## CuCl (zinc blende): volume per atom against strain along [110] under uniaxial stress

Runs with PBE in CP2K are used to find the strain along [110] under uniaxial stress at which CuCl (zinc blende) reaches a volume per atom of 20.519 Å³. A deviation of up to 0.010 Å³ is accepted. Runs are possible only at 0, +1.5, +3 and +4.5 %.

First run: at 0 %, the value is 20.370 Å³.

The current value is too low. The next setting follows from physics, because stretching a crystal usually gives it more volume. We choose +3 %. It yields 20.513 Å³.

The tolerance is met, so the search ends. It took two runs in total.